Tuning the density of Al5B2As5P2 (R3m) by adjusting the biaxial strain in the (0001) plane

The question here is at which biaxial strain in the (0001) plane the density of Al5B2As5P2 (R3m) reaches 3.437 g/cm³, within 0.008 g/cm³. We answer it with PBEsol calculations in VASP. Only the settings 0, +1, +2 and +3 % were available for the runs.

A first calculation at 0 % gives a value of 3.600 g/cm³. Because stretching a crystal usually lowers its density, a result that is too high tells us which side of the range to try next. We therefore choose +2 % and obtain 3.493 g/cm³. A straight line through the last two runs reaches the target at about +3.0 %. The nearest available setting is +3 %, which gives 3.442 g/cm³. The result is close enough to the target of 3.437 g/cm³, and the search stops after three runs.